Here's the question. At what share of Pt replaced by Pd does the lattice parameter a of TiPtGe (half-Heusler) reach 5.984 Å, within 0.002 Å? We answer it with rev-vdW-DF2 calculations in CP2K. The choices are 0, 25, 50, 75 and 100 %. Those are the only settings we can run.

First run: 25 %. Result: 5.977 Å.

That's too low. One run doesn't tell us which way to go. So we try 75 % next. It gives 5.962 Å.

The straight line through the last two results reaches the target near 2 %. So next is 0 %, the closest we have. That gives 5.984 Å.

That is within the tolerance. We stop here.